### Pressure required for a given volume per atom in Ga2In4As5P (P3m1)

The pressure at which Ga2In4As5P (P3m1) attains a volume per atom of 24.8 Å³, within 0.1 Å³, is sought through calculations with PBEsol in VASP. Values exist only at 0, 1.5, 3 and 4.5 GPa, with no intermediate settings.

The first run, at 0 GPa, gives 25.9 Å³.

It is known that pressure lowers the volume per atom. As the value obtained so far is too high, 1.5 GPa is chosen next and yields 25.3 Å³.

By a straight line through the two latest runs, the target lies at about 2.8 GPa, so 3 GPa is next, giving 24.8 Å³.

As this lies within the tolerance, no further runs are needed. The search took three runs.